Calculations in the unnamed plane-wave code with PBE give the surface energy of one candidate at a time. The search covers 9 films with (11-20) faces. The target is 1.94 J/m², within 0.04 J/m². Earlier calculations give the mean nearest-neighbour distance of each candidate. The table lists them.

```
candidate           crystal structure    film  mean nearest-neighbour distance (Å)
BaSb2O6(11-20)                  P-31m  10.8 Å                               2.0528
SrPbCl4(11-20)                   R-3m   7.5 Å                               2.9614
Sc2SeC(11-20)                     R3m   9.5 Å                               2.2145
WSiC2(11-20)                   P6_3mc   6.2 Å                               1.8923
AlIn4Sb3As2(11-20)                R3m   9.0 Å                               2.6930
AlBN2(11-20)                     P3m1   4.3 Å                               1.6122
MgZn2O3(11-20)                   P3m1   9.8 Å                               1.9443
AlGa2AsP2(11-20)                 P3m1   7.9 Å                               2.3737
SnPbSe2(11-20)                   R-3m   4.3 Å                               2.7929
```

Earlier results for films with (11-20) faces show a trend. Those with a larger mean nearest-neighbour distance mostly have a lower surface energy. This guides the choice. We start with BaSb2O6(11-20). The result is 0.94 J/m². That is too low. So a crystal with a smaller mean nearest-neighbour distance comes next: WSiC2(11-20), whose mean nearest-neighbour distance is 1.8923 Å. It gives 1.94 J/m². That is close enough to 1.94 J/m². The search ends after two runs.